This memo tracks a search over 9 crystals of space group P4_2/nmc. Target band gap: 2.844 eV, within 0.100 eV. Runs use r2SCAN in VASP 6.6.1, one crystal at a time. The crystal structures were relaxed beforehand with PBEsol. The mean atomic mass of each candidate is already known:

| candidate | mean atomic mass (u) |
|---|---|
| Zn3P2 | 51.6 |
| Hg3P2 | 132.7 |
| Cd3P2 | 79.8 |
| ZrSe2 | 83.1 |
| Cu3P2 | 50.5 |
| ZrO2 | 41.1 |
| Al4Te | 47.1 |
| TiO2 | 26.6 |
| SnO2 | 50.2 |

Guide for the choice: among crystals of space group P4_2/nmc, a higher mean atomic mass has mostly come with a smaller band gap in earlier results. We start with Al4Te. Result: 0.000 eV. The value falls short. A crystal with a lower mean atomic mass should help. TiO2, at 26.6 u, gives 2.817 eV. This is the crystal in question, and the search is done.